Calculations with LDA in SIESTA 5.4.2 are used to find the thickness of a film with (11-20) faces at which the electron affinity of MgCdSe2 (P3m1) comes to 4.23 eV, within 0.02 eV. All calculations were performed on structures previously relaxed with PBEsol. For this question, results can be obtained at 4.3, 6.4, 8.5 and 10.7 Å only.

A first run was made at 8.5 Å, giving 4.19 eV.

This value is too low, and from a single run the direction of the correction cannot be told, so a second run was made at 10.7 Å. It gave 4.24 eV.

The value is accepted, since it falls within the tolerance of the target. The search ends after two runs.